The question is at which strain along [001] under uniaxial stress the minimum direct gap of Mg2AsP7 (P1) reaches 0.35 eV, within 0.01 eV. We answer it with PBEsol calculations in VASP 6.6.1. For this question, only the settings -3, -2, -1 and 0 % are open to us in the runs.

The starting point is -2 %, with a result of 0.40 eV.

That is too high. With one run we cannot tell which way to go, so a second run is made at 0 %. It gives 0.47 eV.

A straight line through the last two runs reaches the target at about -3.4 %. The nearest available setting is -3 %, which gives 0.36 eV.

The target is reached within the tolerance after three runs, and the search is complete.

Below, the runs described in this section are listed in the order in which they were done.

```
strain (%),minimum direct gap (eV)
-2,0.40
0,0.47
-3,0.36
```